Picking a crystal by its longitudinal speed of sound from among crystals of four elements

The task: find among 12 crystals of four elements one whose longitudinal speed of sound is 4.99 km/s, within 0.10 km/s. I worked through the candidates one at a time with SevenNet-0 in SevenNet.

For each candidate, the mean nearest-neighbour distance is known from earlier calculations. Here are the values.

```
candidate,mean nearest-neighbour distance (Å)
TiNi8Si6Ge (R3),2.367
Al2Tl2SO3 (R-3m),2.207
LiSn2BiO6 (R3),2.116
LuYV2O8 (I-4),1.855
TaNbCN (Pmm2),2.257
AlGa4SbAs4 (R3m),2.497
Th2BiPTe2 (P-4m2),3.170
Na2ZnSnO4 (C2/m),2.194
ZnCd2HgS4 (Cm),2.462
GdY3Al4O12 (Pm),1.994
AlGaIn3P5 (R3m),2.460
Li2TaBiO6 (R3),2.003
```

To pick the next candidate, I leaned on a pattern seen in earlier results for crystals of four elements: where the mean nearest-neighbour distance is larger, the longitudinal speed of sound is mostly lower. The first candidate is GdY3Al4O12, and its longitudinal speed of sound comes out as 7.42 km/s. That is too high, so next comes a crystal with a larger mean nearest-neighbour distance: AlGa4SbAs4, with 2.497 Å. It gives 4.14 km/s. Fitting a straight line to the last two results suggests a mean nearest-neighbour distance of about 2.367 Å. The nearest remaining candidate, TiNi8Si6Ge with 2.367 Å, gives 5.54 km/s. Drawing a straight line through the last two results, I expect the target near a mean nearest-neighbour distance of 2.418 Å. The closest candidate left is AlGaIn3P5, at 2.460 Å, which gives 4.94 km/s. With this, the search is over: this crystal is the one I was after.